Which of 12 crystals that contain nickel has a formation energy of -0.40 eV/atom, within 0.03 eV/atom? Candidates are calculated one after another with PBE in VASP. Values of mean nearest-neighbour distance already calculated for the candidates are collected in the following table.

```
candidate,structure,mean nearest-neighbour distance (Å)
CoNiSiGe,Pm,2.306
CrNi6Mo,P2_1/m,2.479
Mn3CoNi2P3,Amm2,2.250
CoNiPd2,Pmm2,2.542
In2Ni3,R-3m,2.605
Fe3NiO4,Pm-3m,2.147
Co3Ni3Cu2,P4mm,2.487
VNi4Mo,C2/m,2.537
NiCuSnBi,P3m1,2.607
Ni2PI,Cm,2.316
Ti2NiMo3,Cm,2.629
Mn3NiPdPt,Pmm2,2.640
```

The choice is guided by a trend seen in earlier results for crystals that contain nickel: the mean nearest-neighbour distance and the formation energy mostly rise together.

The first candidate is CrNi6Mo, with a formation energy of -0.05 eV/atom. Since the value is too high, Mn3CoNi2P3 is calculated next for its smaller mean nearest-neighbour distance of 2.250 Å. The result is -0.60 eV/atom. A linear estimate from the last two results places the target near a mean nearest-neighbour distance of 2.333 Å. The closest remaining candidate, Ni2PI at 2.316 Å, yields -0.21 eV/atom. A straight line through the last two points meets the target at a mean nearest-neighbour distance of about 2.284 Å. The nearest remaining crystal is CoNiSiGe (2.306 Å), which gives -0.39 eV/atom. CoNiSiGe meets the target of -0.40 eV/atom with -0.39 eV/atom, after four runs.